The question is at which biaxial strain in the (001) plane the minimum direct gap of SiO2 (Pna2_1) reaches 5.99 eV, within 0.01 eV. I answer it with SCAN calculations in VASP 6.6.1. The geometries come from an earlier relaxation with PBE. Only the following settings can be run: -3, -1.5, 0, +1.5 and +3 %.

At 0 % the result is 6.19 eV.

The value is above the target. With only one point I cannot tell which way to move, so I ran a second calculation at +3 %, which gives 5.99 eV. That is within tolerance, so I stopped there.